# Search over pressure for the Fermi velocity of CoMo2 (fluorite)

Calculations with rev-vdW-DF2 in CP2K were used to find the pressure at which the Fermi velocity of CoMo2 (fluorite) came to 3.554 ×10⁵ m/s, to within 0.010 ×10⁵ m/s. Runs were available for 0, 4, 8 and 16 GPa, and only for these.

A first run was made at 0 GPa. It gave 3.270 ×10⁵ m/s. With the first run at the end of the range and its value too low, only one direction was left to search. The run at 4 GPa followed and returned 3.347 ×10⁵ m/s.

Taking a straight line through the previous two runs, the target lay at about 14.8 GPa. 16 GPa was the nearest setting available and gave 3.554 ×10⁵ m/s. With this the target of 3.554 ×10⁵ m/s was met within the tolerance, and the search stopped.